# Finding the right biaxial strain in the (001) plane for a chosen in-plane stress in Ti2Pd (I4/mmm)

We look for the biaxial strain in the (001) plane that gives Ti2Pd (I4/mmm) an in-plane stress of -1.3 GPa, within 0.3 GPa. Each run is a PBEsol calculation in the unnamed plane-wave code. Runs were possible at a fixed set of settings only. These were -1.5, -0.75, +0.75 and +1.5 %.

The search begins at -1.5 %, with a result of -2.4 GPa.

It is known that more stretching needs more tensile stress. With the value too low, the search turns to -0.75 %. The result there is -1.3 GPa. The value is within the tolerance. No further runs are needed.